Which share of Zn replaced by Cd yields a volume per atom of 27.83 Å³ (within 0.30 Å³) for Zn4TeSe2S (P-42m)? We answer with r2SCAN calculations in VASP. Only 0, 25, 50, 75 and 100 % are available as settings for the runs.

A first run at 0 % returns 23.27 Å³. Since the first run sits at the end of the range and falls short, the next step goes the only way left. We try 25 % and obtain 24.73 Å³. A linear estimate puts the target at about 78 %. The closest available setting is 75 %, which yields 27.82 Å³. That is close enough to the target 27.83 Å³, and the search ends. It takes three runs in total.

All runs from the steps above appear below, in the order of calculation.

```
share replaced (%)	volume per atom (Å³)
0	23.27
25	24.73
75	27.82
```